This search examines 12 crystals that contain rubidium for a band gap of 3.702 eV, with a tolerance of 0.200 eV. Each candidate is calculated individually with HSE06@PBE, using GPAW 26.7.0. The calculations were performed on structures that had been relaxed with PBEsol beforehand.

The mean atomic mass of each candidate is already known and is listed below.

| candidate | structure | mean atomic mass (u) |
|---|---|---|
| Rb2GeS3 | C2/m | 56.62 |
| Rb2KAuO | P4/mmm | 84.60 |
| Rb2PtF6 | Fm-3m | 53.33 |
| RbCdF3 | cubic perovskite | 50.97 |
| Rb8GeSnS8 | F-43m | 62.86 |
| Cs3RbF4 | Im-3m | 70.02 |
| Rb2CdSe2O6 | R-3m | 48.84 |
| RbK2AuO | P4/mmm | 75.33 |
| CsRbO2 | Pmmn | 62.59 |
| Rb2TeBr3Cl3 | R3m | 71.62 |
| Rb2HgO2 | I4/mmm | 80.70 |
| Rb2Ca2SbAs | P4mm | 74.63 |

Earlier results for crystals that contain rubidium show that those with a higher mean atomic mass mostly have a smaller band gap. This guides the choice of candidates.

1. Starting with Cs3RbF4, one obtains a band gap of 8.304 eV.
2. The value is above the target. A higher mean atomic mass is therefore sought, and Rb2KAuO (84.60 u) is calculated next, giving 1.498 eV.
3. The last two results, joined by a straight line, point to a mean atomic mass of about 79.88 u. Calculation for the nearest remaining candidate, Rb2HgO2 with 80.70 u, returns 3.673 eV.

This crystal therefore meets the target of 3.702 eV, and the search concludes after three runs.